Sought here is the pressure at which ZrRu (CsCl type) attains a product of resistivity and mean free path of 14.0 ×10⁻¹⁶ Ω m², within 0.1 ×10⁻¹⁶ Ω m², as calculated with PBEsol in VASP. Calculations can only be run at 0, 3, 6 and 12 GPa.

Starting at 3 GPa, the calculation yields 15.3 ×10⁻¹⁶ Ω m². Since the value is too high and the direction is not yet known, a second run follows at 12 GPa, giving 14.0 ×10⁻¹⁶ Ω m². The target of 14.0 ×10⁻¹⁶ Ω m² is met within the tolerance, and no further runs are needed.